**Candidates among indium-doped crystals for a specified change in volume per atom**

Question: which of 16 indium-doped crystals reaches a change in volume per atom of 1.14 %, within 0.20 %? I compute candidates one by one using r2SCAN+rVV10 in the unnamed plane-wave code.

I start from the distances to the site's neighbours of the candidates, which earlier calculations provide:

| candidate | crystal structure | defect | mean distance to neighbours (Å) |
|---|---|---|---|
| Cu2SiS3 | Cc | In-doped, cell of 36 atoms | 2.4505 |
| ZnHgSn2Sb4 | I-4 | In-doped, cell of 32 atoms | 2.8130 |
| CdSn5S6 | Pm | In-doped, cell of 24 atoms | 2.6759 |
| Si3Ge6SnPb2 | P31m | In-doped, cell of 36 atoms | 2.5745 |
| ZnGa2SiAs4 | I-42m | In-doped, cell of 40 atoms | 2.5903 |
| ZnSiN2 | Pna2_1 | In-doped, cell of 32 atoms | 2.0757 |
| SrSnB2O6 | R-3 | In-doped, cell of 40 atoms | 2.1379 |
| PtS2 | CdI2 type | In-doped, cell of 27 atoms | 2.5817 |
| Pb6Te2Se3S | P3m1 | In-doped, cell of 36 atoms | 2.9885 |
| SnO | P4/nmm | In-doped, cell of 32 atoms | 2.3163 |
| SnSb2Te2Se2 | R3m | In-doped, cell of 28 atoms | 2.7498 |
| SrCuO2 | P4/mmm | In-doped, cell of 32 atoms | 2.0669 |
| Cu2ZnSnS4 | Pmn2_1 | In-doped, cell of 32 atoms | 2.4634 |
| GaAs | Pa-3 | In-doped, cell of 32 atoms | 2.6267 |
| BaBBiS4 | P-1 | In-doped, cell of 42 atoms | 2.4353 |
| SrLu2O4 | Cmcm | In-doped, cell of 28 atoms | 2.5871 |

Earlier results for indium-doped crystals show that those with a larger distance to the site's neighbours mostly have a smaller change in volume per atom. I use this to guide the choice. I start with In-doped Pb6Te2Se3S, which gives −0.79 %. That is too low, so I turn to a crystal with a smaller distance to the site's neighbours: In-doped CdSn5S6, at 2.6759 Å. It gives −1.51 %. The run for In-doped CdSn5S6 goes against the tendency. Other factors besides the distance to the site's neighbours matter. Since the value falls short, I move to a smaller distance to the site's neighbours and choose In-doped SnO (2.3163 Å). The result is −1.54 %. In-doped SnO moved the result further from the target, so the distance to the site's neighbours alone is not a reliable guide. Since the value falls short, I move to a smaller distance to the site's neighbours and choose In-doped SrCuO2 (2.0669 Å). The result is 2.45 %. From a straight line through the two latest results, the target lies near a distance to the site's neighbours of 2.1488 Å. In-doped SrSnB2O6, with 2.1379 Å, is closest and gives 1.15 %. This crystal fits the requirement. Search complete.